### How the in-plane stress of TiSi (Cmmm) depends on biaxial strain in the (100) plane: status of the search

This part concerns TiSi (Cmmm). Using PET-OMAD-S calculations in UPET, I search for the biaxial strain in the (100) plane at which its in-plane stress is -3.9 GPa, give or take 0.4 GPa. For this question I am limited to the settings -2.4, -1.2, +1.2 and +2.4 %, and I cannot place runs between them.

I started at +2.4 %, which gives 3.6 GPa. The value so far was too high. Since more stretching needs more tensile stress, I moved to +1.2 %, on the side this points to, and obtained 1.7 GPa. From a straight line through the two most recent points, the target should be near -2.3 %. Running at -2.4 %, the closest available setting, gives -3.7 GPa. That result, -3.7 GPa at -2.4 %, is close enough to -3.9 GPa, and the search ends here after three runs.